At which biaxial strain in the (001) plane does the Fermi velocity of TiAl3 (I4/mmm) reach 4.44 ×10⁵ m/s, within 0.03 ×10⁵ m/s? This was determined by PBE calculations in CP2K. Runs can be carried out at -0.75, 0, +0.75 and +1.5 % and at no other settings.

At 0 %, the initial calculation yields 4.63 ×10⁵ m/s. This is above the target. Since a single run does not show which direction to take, a second run is made at +1.5 %, giving 4.30 ×10⁵ m/s.

A linear estimate from the last two results places the target near +0.86 %, so the next run is made at +0.75 %, yielding 4.46 ×10⁵ m/s. This value meets the target within the tolerance, and the search is therefore complete.

The following table gives all runs described above, in the order in which they were made.

\begin{tabular}{lr}
\hline
strain (\%) & mean Fermi velocity (×10⁵ m/s) \\
\hline
0 & 4.63 \\
1.5 & 4.30 \\
0.75 & 4.46 \\
\hline
\end{tabular}